Calculations with PBEsol in VASP 6.6.1 were used to determine the pressure at which PbTe (rock salt) attains a melting point of 1187 K, within 4 K. Melting points come from a machine-learned potential, with a correction to PBEsol. Only the settings 0, 0.5, 1, 1.5 and 2 GPa are accessible in the present set of runs.

A first calculation at 0 GPa results in 1151 K. 1 GPa was tried next, because the first run, made at the end of the range of settings, gave a value that was too low and left candidates on one side only. It gave 1186 K. This lies within the tolerance, and the search for 1187 K ended after two runs.